### A wanted minimum direct gap sought among crystals of three elements

Calculations with PBE in GPAW 26.7.0 are made for one candidate at a time, to find which of 12 crystals of three elements has a minimum direct gap of 1.059 eV within 0.070 eV. Relaxation of the structures had been carried out beforehand with rVV10.

The mean atomic mass of each candidate is already known and is listed below.

\begin{tabular}{lr}
\hline
candidate & mean atomic mass (u) \\
\hline
WMoO6 (Pmn2\_1) & 47.0 \\
Mo2Te3Se (P3m1) & 108.9 \\
W2SeS3 (P3m1) & 90.5 \\
ZnPbSe2 (P6\_3mc) & 107.6 \\
GeSiC2 (P-6m2) & 31.2 \\
W3MoTe8 (P-6m2) & 139.0 \\
Ge2Sb2Te5 (P-3m1) & 114.1 \\
GeSnSe2 (Pmc2\_1) & 87.3 \\
GeSb4Te7 (P-3m1) & 121.1 \\
GaSBr (Pmmn) & 60.6 \\
WMoO6 (Pmc2\_1) & 47.0 \\
BePbS2 (P-6m2) & 70.1 \\
\hline
\end{tabular}

Earlier results for crystals of three elements indicate that a higher mean atomic mass mostly comes with a smaller minimum direct gap, and the candidates are chosen with this in mind.

1. The search starts with W3MoTe8, giving 0.782 eV.
2. The value lies below the target. The next candidate, Ge2Sb2Te5, has a lower mean atomic mass (114.1 u) and yields 0.376 eV.
3. With Ge2Sb2Te5, the search moves away from the target despite the rule of thumb, indicating that the mean atomic mass is not all that counts. Further candidates are considered. As the value is too low, GeSnSe2 is calculated next, its mean atomic mass being lower at 87.3 u. The result is 0.925 eV.
4. The result falls short of the target, and a candidate with a lower mean atomic mass is therefore chosen, namely BePbS2 (70.1 u). It yields 1.065 eV.

The target is met by this crystal, so no further candidates are examined.